Here is a search problem. Which of these 17 crystals of space group R3m has an isotopically pure lattice thermal conductivity at 300 K of 38.5 W/(m K) to within 3.0 W/(m K)? We answer it with UPET 0.3.1 at the PET-MAD-S 1.6 level, one candidate after another.

For each candidate, the Debye temperature is known from earlier calculations and is shown in the table.

| candidate | elastic Debye temperature (K) |
|---|---|
| Ga5SbAsP3 | 349.79 |
| AlInP2 | 366.63 |
| Zn5Cd2Se7 | 240.94 |
| Al3GaInN5 | 672.64 |
| Al7Sb6As | 282.80 |
| ScInN2 | 414.26 |
| InSiP | 349.06 |
| In7Sb6As | 200.54 |
| Al2GaIn2P5 | 378.64 |
| Al4AsP3 | 489.40 |
| AlIn4As2P3 | 285.38 |
| B5SbAsP3 | 756.65 |
| Si3Ge4Pb | 307.11 |
| Al3Ga2As3P2 | 394.80 |
| AlInBi2 | 181.52 |
| Ge2SnN4 | 642.17 |
| Al3GaInP5 | 435.31 |

Among crystals of space group R3m, a higher Debye temperature has mostly gone with a higher isotopically pure lattice thermal conductivity at 300 K in earlier results, which tells us where to look.

First up is AlIn4As2P3, with a result of 19.9 W/(m K).

Being below the target, the result points to a higher Debye temperature. For AlInP2 (Debye temperature 366.63 K), the calculation gave 36.8 W/(m K).

This crystal meets the target, and we have found it after two runs.